The task is to find, among 15 crystals that contain nitrogen, one with a maximum zone-centre phonon frequency without LO shift of 680.1 cm⁻¹ to within 30.0 cm⁻¹. Candidates are calculated one by one with PET-MAD-S 1.6+D3(BJ) in UPET 0.3.1. Values of the mean nearest-neighbour distance from earlier calculations are given for each candidate in the table below.

| candidate | mean nearest-neighbour distance (Å) |
|---|---|
| AlGa3TlN5 (R3m) | 1.9446 |
| AlB5PN5 (Cm) | 1.5154 |
| Al2PN (R3m) | 2.0158 |
| HfPbN2 (P3m1) | 2.1116 |
| RbN3 (P4/mmm) | 1.6504 |
| Zr3Si3N8 (R-3m) | 1.9687 |
| B2PN (P-6m2) | 1.6755 |
| ScAlN2 (P-4m2) | 1.9600 |
| HfSi4GeN8 (F-43m) | 1.8830 |
| Ga3AlN4 (P-43m) | 1.9081 |
| MoGeN2F4 (Amm2) | 1.7621 |
| Y2Sc3In2N7 (Imm2) | 2.2817 |
| LuSc3N4 (P-43m) | 2.1149 |
| ScN (P6_3/mmc) | 2.1301 |
| Y2Sc3Al2N7 (R3m) | 2.2153 |

Within crystals that contain nitrogen, earlier work shows that a lower maximum zone-centre phonon frequency without LO shift is mostly found together with a larger mean nearest-neighbour distance, and candidates are chosen accordingly.

The first candidate is ScN, with a maximum zone-centre phonon frequency without LO shift of 509.2 cm⁻¹.

The value lies below the target, so Al2PN, whose mean nearest-neighbour distance of 2.0158 Å is smaller, is calculated next, giving 682.8 cm⁻¹.

With the target of 680.1 cm⁻¹ met within the tolerance, the search ends here, after two runs, with this crystal.